Goal: find the number of layers that brings the ionisation energy of SnO (Pnma) to 5.563 eV within 0.020 eV, using rVV10 calculations in the unnamed code. My runs are limited to 1, 2, 3 and 4 layers.

At 2 layers the result is 5.315 eV.

The value is below the target. With only one point I cannot tell which way to move, so I ran a second calculation at 1 layer, which gives 5.554 eV. This value is acceptable, and I stopped the search.